The runs below search 14 crystals that contain tungsten for one with a formation energy of 0.547 eV/atom, within 0.050 eV/atom. Candidates are taken in turn, and each is calculated with OFR2 in VASP.

Earlier calculations supply the volume per atom of the candidates, and the table below gathers these values.

| candidate | structure | volume per atom (Å³) |
|---|---|---|
| WAs2 | Cmc2_1 | 16.97 |
| WMoSi2Ge2 | Amm2 | 14.14 |
| Nb7W | I4/mmm | 17.37 |
| Ta2WMo | Heusler | 16.51 |
| HfWSi | Ima2 | 16.02 |
| Al4CuW | I4/mmm | 17.44 |
| IrW7 | Pm-3 | 15.68 |
| BaW2O6 | C2/m | 14.97 |
| WAs2 | Pa-3 | 19.47 |
| MgWN2 | P6_3/mmc | 9.67 |
| TaWSi2Ge2 | Amm2 | 14.66 |
| ZrNb2WN4 | P3m1 | 10.74 |
| Ta2RuW | Heusler | 16.05 |
| TiTa2W | Heusler | 16.82 |

Earlier results for crystals that contain tungsten show that those with a larger volume per atom mostly have a higher formation energy, and this guided the choice of candidates. Calculating WMoSi2Ge2 first yields a formation energy of −0.173 eV/atom. The value falls short, so TiTa2W is calculated next, as its volume per atom of 16.82 Å³ is larger. This gives −0.010 eV/atom. Since the value lies below the target, the search moves to a larger volume per atom and takes WAs2 (Pa-3) (19.47 Å³), which yields 0.542 eV/atom. That result matches the target of 0.547 eV/atom, so this crystal is the one that was sought.